Target: a density of 7.0 g/cm³, within 0.1 g/cm³, among 13 crystals of space group P2_12_12. Candidates are calculated sequentially with PBE in VASP 6.6.1.

Each candidate's mean atomic mass has already been determined and is shown in the following table.

\begin{tabular}{lr}
\hline
candidate & mean atomic mass (u) \\
\hline
ZrTiS4 & 44.6 \\
ZrNbO4 & 41.4 \\
FeRuSb4 & 107.3 \\
ZrGeO4 & 38.0 \\
LuSbO4 & 60.1 \\
GeSnO4 & 42.6 \\
SiGeO4 & 27.5 \\
HfTiO4 & 48.4 \\
ZrSiO4 & 30.6 \\
ZrHfO4 & 55.6 \\
WMoC & 97.3 \\
HfSnO4 & 60.2 \\
ZrTiO4 & 33.8 \\
\hline
\end{tabular}

The search draws on a trend seen in earlier results for crystals of space group P2_12_12, where a higher mean atomic mass mostly comes with a higher density.

The first candidate is LuSbO4, with a calculated density of 7.7 g/cm³.

As the value exceeds the target, a crystal with a lower mean atomic mass is chosen next. This is ZrHfO4, at 55.6 u, and the result is 7.3 g/cm³.

Too high. The next choice is ZrTiS4, whose mean atomic mass of 44.6 u is lower, and it yields 3.5 g/cm³.

The result lies below the target. We therefore move to a higher mean atomic mass and try HfTiO4 (48.4 u), which gives 7.0 g/cm³.

The value is close enough to 7.0 g/cm³, so this is the crystal required.